At which biaxial strain in its plane does the ionisation energy of CdCoBr4 (single layer) come to 6.30 eV, within 0.01 eV? This is determined here by calculations with PBE, carried out in the unnamed code. Runs can be performed at -2, -1, 0, +1 and +2 %, and at no settings in between.

The search begins at +1 %, with a result of 6.27 eV. The first value lies below the target, but with only one point the direction is unclear. A second run at 0 % gives 6.23 eV.

A straight line through the last two runs reaches the target at about +1.8 %. The nearest available setting is +2 %, which gives 6.30 eV. That value is close enough to the target of 6.30 eV, and no further runs are needed.